At what biaxial strain in the (001) plane does the maximum zone-centre phonon frequency without LO shift of ZnSe (rock salt) come to 113.5 cm⁻¹, within 4.0 cm⁻¹? This is settled by calculations with HSE06 in the unnamed plane-wave code. No settings other than 0, +1, +2 and +3 % were accessible to the calculations.

The first run, at 0 %, gives 34.4 cm⁻¹. The first run, at the extreme end of the available settings, gives a value below the target, so only the settings on one side remain. The next is +1 %, which gives 69.0 cm⁻¹.

Drawn through the last two runs, a straight line meets the target at about +2.3 %. The next run is at +2 %, the nearest setting, and gives 92.2 cm⁻¹. By a linear estimate from the last two runs, the target lies at about +2.9 %. The nearest setting, +3 %, yields 111.3 cm⁻¹. This lies within the tolerance, and the search ends after four runs.

Each run described above appears in the table below, in the order carried out.

```
strain (%),"max. phonon at Γ, no LO shift (cm⁻¹)"
0,34.4
1,69.0
2,92.2
3,111.3
```